We search for the biaxial strain in the (001) plane that brings the volume per atom of CdGeP2 (I-42d) to 22.543 Å³, with a tolerance of 0.020 Å³. Each run uses r2SCAN in the unnamed code. The choice of settings is limited to -1, -0.5, 0, +0.5 and +1 %.

The search begins at −1 %, with a result of 22.265 Å³. It is known that stretching a crystal usually gives it more volume. The value so far is too low, so the next run uses 0 %, with a result of 22.459 Å³. A straight line through the last two points hits the target at about +0.43 %. At +0.5 %, the closest available, we obtain 22.552 Å³. The result lies within the tolerance, and the target of 22.543 Å³ is met after three runs.